# Finding a wanted surface energy among films that contain tungsten

In this section I look among 11 films that contain tungsten for one whose surface energy is 1.28 J/m², to within 0.07 J/m². Each candidate was calculated in turn with PBEsol, using the unnamed code. I begin with the mean nearest-neighbour distance of the candidates, known from earlier calculations and given in the table below.

```
candidate      crystal structure    film  mean nearest-neighbour distance (Å)
NbW(010)                    Cmmm  13.5 Å                                 2.73
AlWO4(010)                P2_1/c   9.0 Å                                 1.85
PdPtW(100)                  Imm2   5.5 Å                                 2.55
TiW2(100)                   Fmmm   7.8 Å                                 2.58
WP2(010)                    C2/m   6.3 Å                                 2.37
VW2Si6(010)                 C2/m   4.5 Å                                 2.50
W2CO(11-20)                 P3m1   5.9 Å                                 1.96
MnCo2WP2(100)             Pmn2_1   3.5 Å                                 2.30
W2MoSi6(100)                C2/m  15.6 Å                                 2.56
Nb2W(001)                 I4/mmm   9.7 Å                                 2.73
TaW(010)                    P2/m  11.3 Å                                 2.71
```

My choice is guided by earlier results for films that contain tungsten, in which those with a larger mean nearest-neighbour distance mostly also show a higher surface energy.

The search starts with PdPtW(100). Its surface energy is 2.52 J/m². The result is above the target. Moving to a smaller mean nearest-neighbour distance, I took W2CO(11-20), at 1.96 Å, which gives 1.29 J/m². This crystal is the one sought, and two runs were enough to find it.